Setting the lattice parameter c of B2AsN (P-4m2) by varying the pressure

We determine the pressure at which B2AsN (P-4m2) has a lattice parameter c of 4.273 Å. The tolerance is 0.002 Å. Calculations use r2SCAN as implemented in the unnamed code. Calculations are available only at 0, 2, 4 and 8 GPa.

Our first run uses 2 GPa and returns 4.263 Å. The result to date is too low. The next step follows from the fact that pressure usually shortens the lattice parameters. Setting 0 GPa gives 4.274 Å. The search is complete after two runs, as this result lies within the tolerance. By interpolation, the setting for exactly 4.273 Å is about 0.18 GPa.